**Screening of sheets that contain selenium for a specified effective electron mass**

Among 8 sheets that contain selenium, the crystal with an effective electron mass of 0.082 mₑ, within 0.010 mₑ, was searched for by calculating candidates individually with LDA in PySCF 2.15.1. The geometries were taken from earlier relaxations performed with PBE+D3(BJ).

The minimum direct gap of each candidate, as obtained in earlier calculations, appears in the table below.

| candidate | form | minimum direct gap (eV) |
|---|---|---|
| BiSb3Te4Se2 | 2 layers | 0.5 |
| Bi2Sb2Te5Se | 3 layers | 0.3 |
| AuAsP2Se7 | single layer | 0.7 |
| Sb2TeSeS | 2 layers | 0.4 |
| GeSn3Se8 | single layer | 0.5 |
| WMoSe4 | 2 layers | 1.3 |
| Sn3Se4S2 | single layer | 1.2 |
| As2Se3 | 2 layers | 0.7 |

Earlier data for sheets that contain selenium suggest that the minimum direct gap and the effective electron mass vary together: where the minimum direct gap is larger, the effective electron mass is mostly larger as well. The choice of candidates followed this pattern.

The first candidate, Sn3Se4S2, gave an effective electron mass of 0.322 mₑ. The result lies above the target. The next candidate, AuAsP2Se7, has a smaller minimum direct gap (0.7 eV) and gave 0.243 mₑ. To lower the value, a candidate with a smaller minimum direct gap was selected. Sb2TeSeS, with 0.4 eV, gave 0.117 mₑ. Joining the last two results by a straight line gives a minimum direct gap of approximately 0.3 eV for the target. The candidate nearest to this, Bi2Sb2Te5Se (0.3 eV), returned 0.081 mₑ. As the value lies within the tolerance, this is the crystal sought, found after four runs.